Which pressure gives TlPbI3 (cubic perovskite) a volume per atom of 45.306 Å³, within 0.500 Å³, is determined here by calculations with rVV10 in VASP. Runs could be performed at 0, 2, 4 and 6 GPa and at no other settings.

The search begins at 0 GPa, which gives 49.715 Å³.

Here the value was too high, and pressure lowers the volume per atom. The next setting chosen on that basis was 2 GPa, giving 45.559 Å³. Since this is within the tolerance of the target value, the search was complete after two runs.